Using GPAW 26.7.0 at the LDA level, we search for the pressure that brings the band gap of B2PN (P-6m2) to 0.311 eV within 0.005 eV. Within this study, simulations are restricted to 0, 1.5, 3, 4.5 and 6 GPa.

The first run, at 0 GPa, gives 0.341 eV. Starting from the outermost setting produced a result that was too high. This leaves one side of the range, and 1.5 GPa is tried next, giving 0.314 eV. The result agrees with the target of 0.311 eV within the tolerance, and the search is complete.